### On the pressure required for a given volume per atom of RbBr (rock salt)

For RbBr (rock salt), the pressure is sought at which the volume per atom comes to 35.5 Å³, within 0.3 Å³. Each run is a calculation with revTPSS in VASP 6.6.1. The set of settings at which calculations were possible is limited to 0, 1, 2, 3 and 4 GPa.

The search begins at 0 GPa, where the value obtained is 43.0 Å³. The search has so far produced a value that is too high. As pressure lowers the volume per atom, the next run is made at 1 GPa, which returns 40.0 Å³. Since the last step fell short, the next run proceeds further in the same direction, to 3 GPa. It gives 36.3 Å³. Although the previous step brought the value closer to the target, it did not go far enough. The next run is made further on, at 4 GPa, and yields 35.0 Å³. No available setting meets the target. The target of 35.5 Å³ lies between the results for the neighbouring settings 3 GPa and 4 GPa, yet neither result falls within the tolerance. The closer of the two is 4 GPa, with 35.0 Å³. Linear interpolation between them reaches the target at approximately 3.6 GPa.

The following table gathers the runs described in this section, listed in the order in which they were performed.

| pressure (GPa) | volume per atom (Å³) |
|---|---|
| 0 | 43.0 |
| 1 | 40.0 |
| 3 | 36.3 |
| 4 | 35.0 |